We search for the biaxial strain in the (0001) plane that brings the in-plane stress of BP (wurtzite) to 2.1 GPa within 0.5 GPa, using PBE in GPAW. We can run calculations only at -1, -0.5, +0.5 and +1 %.

At -1 %, the first run yields -4.8 GPa. The current result is too low, and more stretching needs more tensile stress. The search therefore tries +0.5 % next and obtains 2.2 GPa. This is close enough to 2.1 GPa to meet the tolerance, so no further runs follow. Interpolating the results gives about +0.479 % for exactly 2.1 GPa.